Tuning the minimum direct gap of B2SbAs (Cm) by strain along [100] under uniaxial stress

This search determines the strain along [100] under uniaxial stress that brings the minimum direct gap of B2SbAs (Cm) to 0.80 eV, within 0.01 eV. Calculations use GLLB-SC and are performed in GPAW. The crystal structures were relaxed beforehand with HSE06. Runs are available only at the following settings: 0, +1, +2 and +3 %.

First run: setting 0 %, result 0.92 eV.

The first run used a setting at one end of the available range and gave a value above the target. Only settings on one side remain. The next run uses +2 % and gives 0.80 eV.

This is within the tolerance, and the search ends.